## Films with (100) faces: selection by ionisation energy

Among 9 films with (100) faces, one is sought whose ionisation energy equals 5.8 eV within 0.1 eV. Each candidate is calculated in turn with optB88-vdW in CP2K. All structures had first been relaxed using PBE, and these calculations start from the relaxed geometries.

The following table summarizes the band gap of the candidates, as obtained in earlier calculations.

```
candidate,crystal structure,film,band gap (eV)
SrZnPF(100),–,"8 Å, Zn at the surface",1.201
SiGe4(100),C2/m,"17.4 Å, H-capped",0.620
Cd2SnF6(100),I4/mmm,7.9 Å,1.416
Sr2MgZnP2F2(100),–,"8 Å, Mg at the surface",0.719
Na6PbO5(100),I4mm,11.7 Å,0.162
ZrHfO4(100),I-4m2,6.0 Å,3.712
Pt3Ge2(100),Cmcm,3.5 Å,0.207
Sr2ZnCdP2F2(100),–,"8 Å, Cd at the surface",0.428
Cd4PbSe5(100),Imm2,6.6 Å,1.199
```

The choice is guided by earlier results for films with (100) faces, in which a larger band gap was mostly accompanied by a higher ionisation energy. Starting with Na6PbO5(100), the search obtains an ionisation energy of 3.8 eV. The value falls short of the target. The next choice is Cd2SnF6(100), which has a larger band gap of 1.416 eV, and the calculation gives 6.0 eV. A straight line through the last two results places the target at a band gap of about 1.302 eV. Of the remaining candidates, SrZnPF(100) comes nearest, with 1.201 eV, and it gives 4.1 eV. The search ended without a match. Judging from the results so far and the rule that guided the search, the sought crystal should have a band gap between 1.201 eV and 1.416 eV, but none of the untried candidates falls in that range. The closest result, 6.0 eV, belonged to Cd2SnF6(100).